**AlGa2N3 (P3m1): setting the phonon-limited electron mobility at 300 K in the strained plane by adjusting the biaxial strain in the (0001) plane**

You wanted to know what biaxial strain in the (0001) plane brings the phonon-limited electron mobility at 300 K in the strained plane of AlGa2N3 (P3m1) to 1453 cm²/(V s), give or take 10 cm²/(V s). I ran PBEsol calculations in Quantum ESPRESSO 7.5 to find out. Mobilities combine HSE06 bands (VASP) with GGA electron–phonon couplings (Quantum ESPRESSO). The calculations can only be run at 0, +1, +2 and +3 %.

A first calculation at 0 % came out at 1323 cm²/(V s). The first run used a setting at one end of the range, and its result was too low. That leaves only the settings on one side, so I tried +2 % next, which gave 1565 cm²/(V s).

Going by a straight line through the two most recent runs, the target should lie near +1.1 %. I used the nearest available setting, +1 %, which gave 1456 cm²/(V s). That falls within the tolerance, so no further runs were needed.